Calculations in the unnamed code with PBEsol give the defect formation energy of one candidate at a time. The search covers 11 point defects in crystals that contain nitrogen. The target is 4.296 eV, within 0.300 eV.

The outward shift of the neighbours of every candidate is known from earlier calculations. Here they are.

```
candidate,crystal structure,defect,mean outward shift of neighbours (Å)
ZrHfN2,P-6m2,"Hf vacancy, cell of 47 atoms",0.1
HfN,NiAs type,"Hf vacancy, cell of 35 atoms",0.1
Hf2Ti2C3N,R-3m,"Hf vacancy, cell of 31 atoms",0.1
Ga2In2AsN3,R3m,"N vacancy (next to 1 Ga), cell of 31 atoms",-0.5
NbMoN2,P-6m2,"N vacancy, cell of 35 atoms",0.0
Ta2CN,Cmc2_1,"C-on-N antisite, cell of 32 atoms",0.0
ZrSi3Ge2N8,Cc,"Si-on-Ge antisite (site 1 of 2), cell of 28 atoms",-0.1
Hf3TiN4,C2/m,"Hf vacancy (site 3 of 4), cell of 47 atoms",0.0
Sc2AlGaN4,I-4,"Al vacancy, cell of 31 atoms",0.5
Zr3SiGe2N8,Imm2,"N vacancy (next to 1 Ge and 3 Zr), cell of 27 atoms",0.0
Si3Ge3N8,Cc,"Ge vacancy (site 1 of 3), cell of 27 atoms",0.3
```

Among point defects in crystals that contain nitrogen, a larger outward shift of the neighbours mostly goes with a higher defect formation energy. Earlier results show this. We use it to pick the next candidate.

Candidate one is the C-on-N antisite in Ta2CN. Its calculated defect formation energy is 2.277 eV. Below target, so the search turns to a larger outward shift of the neighbours. The Hf vacancy in ZrHfN2 has 0.1 Å and gives 4.340 eV. The search ends with the Hf vacancy in ZrHfN2. Its value of 4.340 eV lies within the tolerance. Total: two runs.